Our goal here is a strain normal to the plane of 2.6 % for Fe2Co3Ni6Pt (Pm), within 0.2 %. We vary the biaxial strain in the (010) plane and calculate each setting with PBEsol in VASP. The settings we can actually compute are -2, -1, +1 and +2 %, and that is the full list.

At +1 %, our first calculation gives −1.2 %. Right now we are too low. Here the physics helps: a crystal that is stretched in a plane usually gets thinner across it. That points us to −1 %, which gives 1.2 %.

We take a linear estimate through the last two runs: about −2.2 %. The nearest available setting, −2 %, gives 2.5 %. This one lands close enough to 2.6 %, inside the tolerance, and the search ends.